**Finding a wanted elastic constant C33 among crystals of space group P3m1**

The task is to find which of 12 crystals of space group P3m1 has an elastic constant C33 of 159.1 GPa, within 7.0 GPa. The elastic constant C33 is calculated for one candidate at a time, with LDA in CP2K. The volume per atom of every candidate is known from earlier calculations. It is listed below.

```
candidate,volume per atom (Å³)
Zn2CdS3,20.469
Ti2Se3S,19.409
GaAlAs2,22.262
Zn2CdSe3,23.623
Si3C,14.147
Al2InSb3,30.089
Al2GaSb2P,25.235
Al3SbAsP,23.413
Al3P2N,16.438
Ga4TeSe2S,24.256
Zn2CdTe3,29.335
Zn2TeSe,24.560
```

Among crystals of space group P3m1, a larger volume per atom mostly goes with a lower elastic constant C33. Earlier results show this. The choice of candidate follows from it. A first calculation for Al3SbAsP gives 142.3 GPa. The value falls short. A smaller volume per atom should help. GaAlAs2 has 22.262 Å³ and gives 159.1 GPa. This is the crystal sought. The search is complete.